WS2 (P6_3/mmc): dependence of the volume per atom on biaxial strain in the (0001) plane

Calculations with PBE+D3(BJ) in GPAW were used to find the biaxial strain in the (0001) plane that brings the volume per atom of WS2 (P6_3/mmc) to 16.9 Å³ within 0.1 Å³. The computed settings are restricted to -3, -2, -1 and 0 %.

At 0 %, the first calculation yields 17.4 Å³. The result is too high. The side of the next step is fixed by the fact that stretching a crystal usually gives it more volume, and the run at −1 % gave 17.1 Å³. A linear estimate based on the last two runs gives about −1.7 %. Of the available settings, −2 % is closest. It yields 16.8 Å³. This meets the target within the tolerance, so the search terminates.